Calculations with PET-OMat-S in UPET 0.3.1 were used to find the biaxial strain in the (001) plane giving Ti2NiWSi4 (Pm) a mean nearest-neighbour distance of 2.393 Å, within 0.005 Å. Runs were possible only at the following settings: -2.4, -1.2, 0, +1.2 and +2.4 %.

At 0 %, the first run gave 2.419 Å. So far the value had been too high. It is known that stretching a crystal usually moves its atoms apart. On that basis -2.4 % was chosen next, and it gave 2.378 Å. A linear estimate from the last two runs put the target at about -1.5 %. The run was made at -1.2 %, the nearest available, and gave 2.402 Å. Between the neighbouring settings -2.4 % and -1.2 % the result passed through 2.393 Å, but no available setting came within the tolerance. The closest result, 2.402 Å, came from -1.2 %. A linear estimate put the crossing at about -1.7 %.